At what pressure does the mean nearest-neighbour distance of MgZnPbS3 (Imm2) come to 2.583 Å, within 0.002 Å? Calculations with PBE in Quantum ESPRESSO 7.5 answer this. The available settings are limited to 0, 2, 4 and 6 GPa.

At 4 GPa, the first calculation yields 2.551 Å. Our current value is too low, and pressure usually brings the atoms closer together. The search therefore moves to 2 GPa, which gives 2.567 Å.

Drawing a straight line through the last two results, we expect the target near 0.0 GPa. We take the closest available setting, 0 GPa, and get 2.582 Å. The result falls within the tolerance, so the search is finished after three runs.